# Finding the thickness of a film with (11-20) faces that gives Zn3HgS4 (P3m1) a chosen mean nearest-neighbour distance

Here we want to know what thickness of a film with (11-20) faces brings the mean nearest-neighbour distance of Zn3HgS4 (P3m1) to 2.2713 Å, within a tolerance of 0.0020 Å. Each step is a calculation with r2SCAN using the unnamed plane-wave code. You cannot pick any value you like here. Runs are possible at 3.9, 5.8, 7.7 and 9.6 Å, and at no other settings.

Our first try is at 7.7 Å, and it gives 2.3016 Å.

Too high so far. One run is not enough to tell the direction, so the next calculation is at 3.9 Å, giving 2.2708 Å.

Here the result matches the target of 2.2713 Å within the tolerance, and the search ends.